To find which of 11 crystals that contain silicon has a minimum direct gap of 4.422 eV within 0.200 eV, candidates are calculated one at a time with RPBE in PySCF. The calculations start from structures that had already been relaxed with PBEsol. The mean atomic mass of each candidate is already known and is listed below:

| candidate | mean atomic mass (u) |
|---|---|
| Si3N4 (I-43d) | 20.0 |
| SiO2 (fluorite) | 20.0 |
| Si3Ge5 (Pm) | 55.9 |
| SiGe5N8 (Pm) | 35.9 |
| SiO2 (rutile) | 20.0 |
| SiGe5 (P3m1) | 65.2 |
| SiGe (Pmma) | 50.4 |
| SiO2 (P6_322) | 20.0 |
| SiC (wurtzite) | 20.0 |
| Si3N4 (P6_3/m) | 20.0 |
| SiO2 (P4_12_12) | 20.0 |

Earlier results for crystals that contain silicon show that those with a higher mean atomic mass mostly have a smaller minimum direct gap. This guides the choice of the next candidate.

The search starts with Si3Ge5, whose minimum direct gap comes out as 0.310 eV. Too low, so Si3N4 (I-43d) is tried next, with a lower mean atomic mass of 20.0 u. Its result is 4.328 eV. With this result the target is met, and the search among the crystals is complete.